We sought the biaxial strain in the (010) plane at which the density of ReMo3S8 (Pmm2) reaches 5.96 g/cm³ within 0.01 g/cm³, using rev-vdW-DF2 calculations in VASP 6.6.1. Calculations are available only at the following settings: -3, -2, -1 and 0 %.

The search started at -1 % with a result of 5.78 g/cm³. It is known that stretching a crystal usually lowers its density. As the value so far was too low, the search moved to -2 %, where the result was 5.87 g/cm³.

Drawing a straight line through the two most recent runs gives an estimate of about -3.0 %. The nearest setting available is -3 %, which yields 5.96 g/cm³. The result is within the tolerance, so no further runs were required.